Calculations with PET-OMat-S, run in UPET 0.3.1, were set up to find the pressure at which the lattice parameter a of Zr2HfPb3Se9 (P3m1) reached 7.392 Å, give or take 0.008 Å. Only a fixed set of settings was available for the simulations: 0, 1, 2 and 4 GPa.

Starting at 0 GPa, the calculation returned 7.444 Å. With the current value too high, the search drew on a basic fact: pressure usually shortens the lattice parameters. Following it, the next run was made at 2 GPa and gave 7.354 Å. Fitting a straight line to the last two runs gave an estimate of about 1.2 GPa. The closest available setting was 1 GPa, and it yielded 7.396 Å. This result fell within the tolerance, so no further runs were needed. In all, the search took three runs.